The question is which of 11 crystals that contain lead has an effective electron mass of 0.13 mₑ, within 0.03 mₑ. The effective electron mass is calculated with r2SCAN in VASP 6.6.1, for one candidate at a time.

Earlier calculations give the band gap for every candidate. They are listed below.

```
candidate     structure  band gap (eV)
LaAlPbO4           I4mm          2.762
PbZrO3             I4/m          2.760
SiGePb2O8           I-4          0.218
SiPbO3             Amm2          1.814
PbZrO3             Amm2          3.092
Ti2SnPbO6          Amm2          1.855
BaCa2PbBiSbS       I4mm          0.651
Cs2SnPbF6        P4/mmm          2.232
Au2PbO4          I4_1/a          0.662
BaSn2PbO6          Pmm2          1.773
Ge2PbTe3           Immm          0.558
```

For crystals that contain lead, a larger band gap mostly goes with a larger effective electron mass. The search uses this as a guide.

1. The search starts with Ti2SnPbO6. It gives 0.99 mₑ.
2. Since this is too high, SiGePb2O8 is chosen next. Its band gap, 0.218 eV, is smaller. It gives 0.13 mₑ.

The value is close enough to 0.13 mₑ. This crystal is therefore the answer.